Calculations with PBEsol in SIESTA 5.4.2 are used to determine the biaxial strain in the (10-10) plane at which ZnTe (P6_422) has a volume per atom of 24.93 Å³, to within 0.04 Å³. It should be kept in mind that the calculations were restricted to -3, -2, -1 and 0 %.

Starting at 0 %, the result is 25.76 Å³.

The current value is too high, and the physics offers a clear guide here: stretching a crystal usually gives it more volume. Following this, the search turns to -2 %, where the value is 25.20 Å³.

From a linear estimate based on the last two runs, the target should lie near -3.0 %. A run at the nearest available setting, -3 %, gives 24.91 Å³.

With the result now inside the tolerance, the search ends. It required three runs in all.